### Crystals of space group P4/nmm that contain oxygen: selection by band gap

Target: a band gap of 4.51 eV, within 0.10 eV, among 11 crystals of space group P4/nmm that contain oxygen. Each candidate is calculated separately with r2SCAN in VASP. Structures: relaxed with PBE prior to the calculations reported here.

The mean atomic mass of each candidate is already known:

```
candidate  mean atomic mass (u)
CeAsO                      77.0
NbAsO5                     35.4
Sr2FeO3F                   42.6
LaCrPO                     59.5
NbPO5                      29.1
MgPbO2                     65.9
MgSnO2                     43.8
CrBiPO                     77.0
LaMnSbO                    82.9
Mg3SiO5                    20.1
LiPd2AsO4                  44.8
```

In earlier results for crystals of space group P4/nmm that contain oxygen, mean atomic mass and band gap mostly move in opposite directions, with a higher mean atomic mass corresponding to a smaller band gap. Candidates are chosen accordingly.

1. Starting with MgSnO2 gives 2.22 eV.
2. The value is below the target. The next candidate, Mg3SiO5, has a lower mean atomic mass (20.1 u) and gives 4.49 eV.

With 4.49 eV, Mg3SiO5 lies within the tolerance. The search ends after two runs.